The hunt for a set volume per atom among crystals of space group I4/mcm

Which of 9 crystals of space group I4/mcm has a volume per atom of 18.67 Å³, within 0.40 Å³? Calculations with MACE-MPA-0 in MACE, one candidate at a time, can find out. Each candidate comes with a known mean atomic mass, shown in the following table.

| candidate | mean atomic mass (u) |
|---|---|
| Zr2Ga | 84 |
| NaScTe2 | 81 |
| MgZrO3 | 33 |
| BaZrO3 | 55 |
| SrZrO3 | 45 |
| Zr2Fe | 79 |
| RhPb2 | 172 |
| Co2B | 43 |
| CaZrO3 | 36 |

A useful pattern holds for crystals of space group I4/mcm in earlier results: a higher mean atomic mass mostly comes with a larger volume per atom.

First up is Co2B, with a result of 8.63 Å³.

To bring the value up, a crystal with a higher mean atomic mass is chosen: NaScTe2, at 81 u. It gives 31.28 Å³.

By a linear estimate from the last two results, the target lies near a mean atomic mass of 60 u. The closest remaining candidate is BaZrO3, at 55 u, which yields 15.41 Å³.

Since the value is below the target, Zr2Fe follows, its mean atomic mass of 79 u being higher. It returns 18.54 Å³.

That matches the target of 18.67 Å³, so this crystal is the one sought.